Setting the volume per atom of ZrCu (CsCl type) through the choice of biaxial strain in the (111) plane

At which biaxial strain in the (111) plane does the volume per atom of ZrCu (CsCl type) come to 16.48 Å³, within 0.03 Å³? This is determined with PBEsol in GPAW. The accessible settings are limited to -2, -1, 0, +1 and +2 %.

At +2 %, the first run yields 17.13 Å³. As stretching a crystal usually gives it more volume and the result so far is too high, the search moves to 0 %, giving 16.77 Å³.

From a straight line through the last two results, the target lies at about −1.6 %. We run at −2 %, the nearest setting available, and obtain 16.47 Å³. The result matches the target of 16.48 Å³ within tolerance, and no further runs are needed.